Selection of a crystal by change in volume per atom among point defects in crystals that contain selenium

This section searches 12 point defects in crystals that contain selenium for a change in volume per atom of -0.4 %, within 0.1 %. Calculations are done individually with VASP, using rev-vdW-DF2. Values of distance to the site's neighbours for each candidate, from earlier calculations, are listed below.

| candidate | crystal structure | defect | mean distance to neighbours (Å) |
|---|---|---|---|
| GaSe | P-6m2 | Pb-doped, cell of 32 atoms | 2.78 |
| Ge2SeS | Pmn2_1 | 25% Br, +2.4% biaxial strain in the (010) plane | 2.94 |
| HfSn4Se10 | P-3m1 | 8.33% Bi | 2.88 |
| TaMoSeS3 | P3m1 | Sb-doped, cell of 24 atoms | 2.94 |
| WMoSeS3 | P3m1 | Nb-doped, cell of 24 atoms | 2.45 |
| WMoTe3Se | P-3m1 | Bi-doped, cell of 36 atoms | 2.88 |
| Ga3In5Se5S3 | Cm | 20% Cd | 2.59 |
| PtSnSe4 | P-3m1 | Ga-doped, cell of 24 atoms | 2.64 |
| TaNbTe2SeS | P3m1 | N-doped, cell of 36 atoms | 2.03 |
| Se5S | P1 | 4% Sb | 2.68 |
| Pt3TeSe5 | P31m | Fe-doped, cell of 27 atoms | 2.43 |
| Pt3Te2Se2S2 | P3m1 | N-doped, cell of 36 atoms | 2.22 |

Among point defects in crystals that contain selenium, a larger distance to the site's neighbours has mostly been found together with a larger change in volume per atom in earlier results. This trend is used to select candidates.

For HfSn4Se10 with 8.33% Bi, the first candidate, the calculated change in volume per atom is 0.3 %.

Since the value is above the target, Pb-doped GaSe is chosen next for its smaller distance to the site's neighbours of 2.78 Å. It yields 2.3 %.

Pb-doped GaSe moved the result away from the target. The distance to the site's neighbours is evidently an incomplete guide, and the search continues. Since the value is above the target, Fe-doped Pt3TeSe5 is chosen next for its smaller distance to the site's neighbours of 2.43 Å. It yields -1.5 %.

A straight line through the last two results puts the target at a distance to the site's neighbours of about 2.53 Å. Of the remaining candidates, Ga3In5Se5S3 with 20% Cd comes nearest (2.59 Å), and it gives -0.3 %.

With this result the target of -0.4 % is met. This is the crystal sought.